Sought: the biaxial strain in the (001) plane at which ZrTiO4 (P2/c) has a minimum direct gap of 3.113 eV, within 0.030 eV. Calculations with PBE in CP2K. Before these calculations, all structures were relaxed with PBEsol. Runs are possible only at -2.4, -1.2, 0, +1.2 and +2.4 %.

At -1.2 % the value is 2.987 eV. The value is too low, and the direction is not yet known. A second run at 0 % gives 2.833 eV.

A straight line through the last two runs reaches the target at about -2.2 %. The nearest available setting, -2.4 %, gives 3.129 eV. The search is complete after three runs, as this result lies within tolerance.